At which share of Cu replaced by Au does the density of CsZrCuN2 (P-4m2) reach 6.215 g/cm³, within 0.080 g/cm³? We answer this with calculations using MACE-MPA-0 in MACE. Only the settings 0, 33.3, 66.7 and 100 % can be used for the runs, so we have to pick from this list.

We start at 33.3 % and get 5.672 g/cm³. The result is too low, but a single run does not show which way to move. A second run at 66.7 % gives 6.183 g/cm³. We have hit the target of 6.215 g/cm³ closely enough, so no more runs are needed. In total the search took two runs.